## Locating a specified mean nearest-neighbour distance among crystals that contain hafnium

Candidates: 16 crystals that contain hafnium. The mean nearest-neighbour distance of each is calculated in turn with PBE in VASP 6.6.1 until one reaches 2.0943 Å within 0.0200 Å.

The mean atomic mass of each candidate is already known and is listed below.

| candidate | mean atomic mass (u) |
|---|---|
| Hf2HgN2 (P4mm) | 117 |
| Hf2TaNiSi4 (Pm) | 89 |
| HfTiVN3 (C2/m) | 53 |
| Zr2Hf3CN4 (R3m) | 79 |
| HfTa5N6 (P-31m) | 97 |
| Zr3HfS4O4 (Cmmm) | 54 |
| Hf3N2O3 (Cmcm) | 76 |
| Hf2BC (R-3m) | 95 |
| Ba2CaHf3O9 (P4/mmm) | 66 |
| Ca3Zr2HfO9 (P-3m1) | 42 |
| HfTiO4 (Pmmm) | 48 |
| HfTaNb2N4 (P4mm) | 75 |
| Hf2SiGeO8 (Cm) | 49 |
| HfTaV2N4 (P3m1) | 65 |
| HfSnSe4 (Pc) | 102 |
| ZrHfNb2S8 (C2/m) | 59 |

For crystals that contain hafnium, earlier results show that those with a higher mean atomic mass mostly have a larger mean nearest-neighbour distance. The next candidate is chosen on this basis. Hf2SiGeO8 is calculated first. Its mean nearest-neighbour distance is 1.7599 Å. To raise the value, a crystal with a higher mean atomic mass is taken: Zr2Hf3CN4, at 79 u. Its result is 2.2763 Å. From a straight line through the two latest results, the target corresponds to a mean atomic mass of about 68 u. The next candidate is Ba2CaHf3O9, at 66 u, with a result of 2.2426 Å. Since the value exceeds the target, HfTiVN3 is chosen next for its lower mean atomic mass of 53 u. Result: 2.1097 Å. This crystal satisfies the requirement, so no further candidates are checked. Total: four runs.